## Finding the biaxial strain in the (0001) plane that gives Li3N (P6/mmm) a wanted strain normal to the plane

This entry determines, by PBEsol calculations in the unnamed plane-wave code, the biaxial strain in the (0001) plane at which Li3N (P6/mmm) attains a strain normal to the plane of -0.21 % within 0.02 %. I can only run calculations at the following settings: -2, -1, +1 and +2 %.

At -1 % the result is 0.10 %.

Because a crystal that is stretched in a plane usually gets thinner across it, a value that is too high tells me which side to search. I choose +2 % and obtain -0.20 %.

This result lies close enough to -0.21 %, and the search ends after two runs.